Choosing a crystal with a set effective hole mass from a group of crystals of space group P3m1

The task was to find which of 8 crystals of space group P3m1 had an effective hole mass of 0.9 mₑ, within 0.1 mₑ. The effective hole mass was calculated with rev-vdW-DF2 in VASP for one candidate at a time.

The following table gives the band gap of the candidates, which had been calculated earlier.

| candidate | band gap (eV) |
|---|---|
| YGa4InN6 | 0.707 |
| TiSi3C4 | 0.986 |
| HfSnS4 | 1.047 |
| W4SeS7 | 0.829 |
| WMo2O6 | 0.441 |
| ScGe2SbTe5 | 0.405 |
| GeBi3SbTe7 | 0.317 |
| Ga3InSe3S | 0.464 |

Earlier results for crystals of space group P3m1 showed that those with a larger band gap mostly had a larger effective hole mass, and this was used to guide the choice of candidates.

The first calculation was for GeBi3SbTe7, and the result was 0.1 mₑ.

The value was too low. The next candidate therefore had a larger band gap: HfSnS4, with 1.047 eV, which gave 0.9 mₑ.

This crystal was therefore the one sought, found after two runs.